I looked for the strain along [0001] under uniaxial stress at which the mean nearest-neighbour distance of AlIn6Sb7 (R3m) hits 2.793 Å (tolerance 0.001 Å), using PET-OMAD-S in UPET 0.3.1. Runs are only available at -2, -1, 0, +1 and +2 %.

Starting at 0 %: 2.785 Å. The value is too low, and since stretching a crystal usually moves its atoms apart, the next run uses +1 %. It gives 2.789 Å. A straight line through the last two runs reaches the target at about +2.0 %. The nearest available setting is +2 %, which gives 2.793 Å. This is within the tolerance, and the search is done.